Using GPAW 26.7.0 with PBEsol+D3(BJ), we calculate the formation energy of one candidate at a time until one of the 11 crystals that contain chlorine comes within 0.0500 eV/atom of -2.1338 eV/atom.

Earlier calculations provide the volume per atom for all candidates, listed here.

| candidate | volume per atom (Å³) |
|---|---|
| SrCaAsCl (Pmmm) | 26.31 |
| NaInCl4 (R-3m) | 22.66 |
| CsCl (rock salt) | 38.89 |
| Cs2BrCl (R-3m) | 41.43 |
| LiICl2 (R-3m) | 28.76 |
| CuCl2 (fluorite) | 17.84 |
| NaICl2 (R-3m) | 27.10 |
| Al2Se2BrCl (Pmm2) | 21.29 |
| K2BrCl (R-3m) | 30.55 |
| Li6NCl3 (P-3m1) | 13.43 |
| CsICl2 (R-3m) | 31.65 |

We can use what is known about crystals that contain chlorine. In earlier results, those with a larger volume per atom mostly had a lower formation energy, and we choose the next candidate accordingly.

1. We start with CuCl2. Its formation energy is -0.1623 eV/atom.
2. The result is above the target, so the next candidate should have a larger volume per atom. We take Cs2BrCl, whose volume per atom is 41.43 Å³, and get -2.1013 eV/atom.

The calculation for Cs2BrCl gives -2.1013 eV/atom, which meets the target. In all, the search took two runs.